# On the biaxial strain in the (11-20) plane at which MgTiB2O6 (R-3) attains a prescribed band gap

To find the biaxial strain in the (11-20) plane that brings the band gap of MgTiB2O6 (R-3) to 2.803 eV within 0.005 eV, a series of PBE calculations was run in VASP 6.6.1. Calculations are, however, available only at -1.6, -0.8, 0, +0.8 and +1.6 %, so the answer must be drawn from these settings alone.

The first run, at -1.6 %, gives 2.849 eV.
-0.8 % is taken next, because the first run, made at the outermost setting, returned a value that was too high and so left only one direction open. The value at -0.8 % is 2.848 eV.
The direction was correct and the distance insufficient. A run at 0 %, further along, gives 2.844 eV.
Since the previous step fell short, the setting is advanced to +1.6 %, where the result is 2.756 eV.
Drawing a straight line through the two most recent results, one expects the target at roughly +0.75 %. At +0.8 %, the nearest available setting, the value is 2.801 eV.
This agrees with the target of 2.803 eV to within the tolerance, and the search ends after five runs.